**Crystals of space group I4_1/a: selection of a crystal with a given density**

Among 14 crystals of space group I4_1/a, a crystal with a density of 8.370 g/cm³ ± 0.200 g/cm³ is sought. Candidates are calculated one after another using Quantum ESPRESSO at the PBEsol level. The mean atomic mass is known for all candidates, as shown in the table.

| candidate | mean atomic mass (u) |
|---|---|
| KRuO4 | 34.03 |
| AuReO4 | 74.53 |
| BaMoO4 | 49.55 |
| CaWO4 | 47.99 |
| SbAsO4 | 43.45 |
| NbS2 | 52.34 |
| AgTcO4 | 44.81 |
| K2Si2O5 | 23.82 |
| TiGeO4 | 30.75 |
| LaNbO4 | 49.30 |
| AgO | 61.93 |
| CaSO4 | 22.69 |
| Na2Si2O5 | 20.24 |
| SrWO4 | 55.91 |

In earlier results for crystals of space group I4_1/a, the mean atomic mass and the density mostly rise together: a higher mean atomic mass goes with a higher density. This trend is used in selecting the next candidate. Na2Si2O5 was calculated first and yielded 2.272 g/cm³. Being below the target, the result points to a higher mean atomic mass. For AuReO4 (mean atomic mass 74.53 u), the calculation gave 9.100 g/cm³. To bring the value down, the search moved to a lower mean atomic mass: AgO, with 61.93 u, gave 7.770 g/cm³. The search was ended without a match. On the basis of the results so far and the rule that guided the search, the wanted crystal is expected to have a mean atomic mass between 61.93 u and 74.53 u, but none of the untried candidates falls in that range. The closest result was obtained for AgO, at 7.770 g/cm³.